## Effective electron mass among crystals that contain tin

The question was which of 10 crystals that contain tin had an effective electron mass of 0.10 mₑ, within 0.01 mₑ. The effective electron mass was calculated for one candidate at a time with r2SCAN in the unnamed code. The band gap of each candidate, known from earlier calculations, was as follows.

```
candidate                  band gap (eV)
ZnSnO3 (C2/m)                      1.501
Ti2Sn3O10 (P-42_1m)                2.311
Zn2GeSnAs4 (I-4)                   0.476
SrCdSn2P4 (I-4)                    0.634
Si2SnC3 (Cmc2_1)                   2.832
SiGe2SnO8 (Cmm2)                   2.665
ZrSnPb2O6 (Fm-3m)                  3.035
BaSnO3 (cubic perovskite)          1.565
Zr2Sn3O10 (Cmmm)                   3.105
SnH5CI3N2 (Amm2)                   0.997
```

Among crystals that contain tin, a larger band gap had mostly gone with a larger effective electron mass in earlier results. The choice was guided by this.

The first candidate was Zr2Sn3O10, whose effective electron mass came out as 0.45 mₑ. Too high. The search moved to a smaller band gap and chose SrCdSn2P4, at 0.634 eV, which gave 0.10 mₑ. The search ended here, since this was the crystal that had been sought.